This search looks for the thickness of a film with (100) faces at which the mean nearest-neighbour distance of Mg2AlAgS4 (I-42m) hits 2.3028 Å to within 0.0020 Å, using r2SCAN as implemented in the unnamed plane-wave code. Calculations can be done at 5.7, 8.5, 11.3 and 14.2 Å, and at no other setting.

The first run, at 14.2 Å, gives 2.3106 Å.
Because the first run already used an extreme setting and its value was too high, the search can only move in one direction. We tried 11.3 Å next, which gives 2.3024 Å.
This is close enough to the target of 2.3028 Å, and the search stops after two runs.